Our aim was to identify, among 14 crystals of space group P4/mmm that contain oxygen, a crystal with a transverse speed of sound of 4.8 km/s to within 0.1 km/s. Each candidate's transverse speed of sound was calculated in turn with PBEsol in the unnamed plane-wave code.

We started from the known mean atomic mass of all candidates, given in the table below.

```
candidate  mean atomic mass (u)
BaHf2PbO6                    80
Gd4BiSbO4                   102
NaLaHf2O6                    61
KSrTi2O6                     32
Ca3MgO4                      26
SrAgO2                       57
NaLaZr2O6                    44
Ba2NbBiO6                    67
SrCaO2                       40
Ca2Cr2O5                     29
NaLaPb2O6                    67
ZnCdSn2O4                    60
NaLaTi2O6                    35
ZnCdO2                       52
```

Earlier results for crystals of space group P4/mmm that contain oxygen show that those with a higher mean atomic mass mostly have a lower transverse speed of sound, and this was used to guide the choice of candidates. Our starting point was Ca3MgO4, for which the calculation gave 5.0 km/s. With the value above the target, we moved to KSrTi2O6, whose mean atomic mass of 32 u is higher, and found 4.8 km/s. This is the crystal that was sought, so the search ended here after two runs.